# Target transverse speed of sound within crystals of space group Cm that contain antimony

The task is to find, among 13 crystals of space group Cm that contain antimony, one whose transverse speed of sound is 1.9 km/s within 0.1 km/s. Calculations use PET-MAD-S 1.6 in UPET, one crystal at a time.

The mean atomic mass of each candidate is already known:

```
candidate      mean atomic mass (u)
Ga6Bi5Sb                        132
Al5In2Sb4AsP2                    71
Al4Ga2Sb5As                      78
GaIn2Sb2As                      103
Al5In2SbAsP5                     51
Ga3SbAsP                         73
Ga4SbAsP2                        67
In4SbAsP2                        90
B4SbAsP2                         38
AlGaInSb3                        96
Al5In2Sb6As                      84
Ga7Sb3P4                         70
Al4SbAsP2                        46
```

Earlier results show a pattern for crystals of space group Cm that contain antimony. Those with a higher mean atomic mass mostly have a lower transverse speed of sound, which guides the next pick.

1. The first candidate is Al4Ga2Sb5As. Its transverse speed of sound comes out at 2.5 km/s.
2. The result exceeds the target, so the search moves to a higher mean atomic mass: AlGaInSb3 (96 u) yields 2.2 km/s.
3. Joining the last two results by a straight line points to a mean atomic mass of about 114 u. Among the rest, GaIn2Sb2As, at 103 u, is closest. Its result is 2.1 km/s.
4. Too high, so next is Ga6Bi5Sb, with its higher mean atomic mass (132 u). It comes out at 1.9 km/s.

This is the crystal the search was for, and no further candidate is checked.